The following question is considered: at which pressure is a mean nearest-neighbour distance of 2.053 Å obtained for PbSb2O6 (P-31m), within 0.001 Å? It is answered by calculations with MS2 in VASP. The settings open to calculation are restricted to 0, 2.5, 5 and 7.5 GPa.

A value of 2.063 Å results from the first run, at 0 GPa. The value obtained so far is too high. Since pressure usually brings the atoms closer together, the next run is made at 2.5 GPa, which gives 2.054 Å. This value lies within the tolerance of the target, so the search is concluded after two runs.